## A search over films that contain titanium for a chosen value of density of states near the Fermi level

Which of 10 films that contain titanium has a density of states near the Fermi level of 0.354 states/eV per atom, to within 0.030 states/eV per atom? We calculate the density of states near the Fermi level with PBEsol in the unnamed code, one candidate at a time.

Earlier calculations give the following values of mean nearest-neighbour distance for the candidates.

| candidate | crystal structure | film | mean nearest-neighbour distance (Å) |
|---|---|---|---|
| TiNb2Mo3(110) | P4/mmm | 4.5 Å | 2.59 |
| Ti2Co(101) | I4/mmm | 11.3 Å | 2.45 |
| TiB2(10-11) | P6/mmm | 12.1 Å | 1.92 |
| TiTaAl4(010) | Amm2 | 7.8 Å | 2.73 |
| Ti2GaC(11-20) | P6_3/mmc | 7.6 Å | 2.20 |
| Ti2CuAg(110) | P4mm | 6.7 Å | 2.61 |
| HfTiN(010) | Cmmm | 15.0 Å | 2.12 |
| ZrTiSi2(100) | P2_1/m | 10.3 Å | 2.55 |
| TiSe(11-20) | NiAs type | 6.7 Å | 2.47 |
| Ti3NbCN3(010) | Cm | 4.5 Å | 2.06 |

Earlier results for films that contain titanium show that those with a larger mean nearest-neighbour distance mostly have a higher density of states near the Fermi level. We use this to guide the choice. First we calculate TiNb2Mo3(110) and find 1.513 states/eV per atom. The value lies above the target. Moving to a smaller mean nearest-neighbour distance, we calculate TiB2(10-11), whose mean nearest-neighbour distance is 1.92 Å, and get 0.249 states/eV per atom. The last two results, joined by a straight line, reach the target at a mean nearest-neighbour distance of roughly 1.98 Å. Ti3NbCN3(010), with 2.06 Å, is the nearest candidate left, and its result is 0.485 states/eV per atom. With three runs completed, the search has found nothing, and it is worth seeing why it stops. The rule guiding the search, applied to the results so far, calls for a mean nearest-neighbour distance between 1.92 Å and 2.06 Å when aiming at 0.354 states/eV per atom. No untried candidate falls between those values. The closest we came was 0.249 states/eV per atom, for TiB2(10-11).